This section seeks, among 12 crystals of space group Imm2 that contain germanium, a crystal whose density equals 4.8 g/cm³ to within 0.1 g/cm³, with each candidate calculated in turn using PET-OMat-S as implemented in UPET.

The search can draw on the mean atomic mass, known for every candidate and set out in the table below.

```
candidate    mean atomic mass (u)
GeBi2Te2Se2                129.10
In2GeTe2S2                  88.80
Si5Ge                       35.51
Si2Ge3SnN8                  36.06
Ge5Sn                       80.31
Ti2SiGeO8                   27.04
Ge3TeSeS                    76.09
SrEuSi3Ge                   66.08
Si5Ge10Sn                   61.59
Ge2Sn3C                     85.57
GeSnPb                     132.85
Si2Ge3Sn                    65.46
```

Among crystals of space group Imm2 that contain germanium, a higher mean atomic mass has mostly gone together with a higher density in earlier results, which provides a guide for the search.

1. The first crystal calculated is In2GeTe2S2, which gives 5.5 g/cm³.
2. The result is too high, so a candidate with a lower mean atomic mass is needed, and SrEuSi3Ge, at 66.08 u, gives 4.8 g/cm³.

This crystal thus meets the target of 4.8 g/cm³, which concludes the search.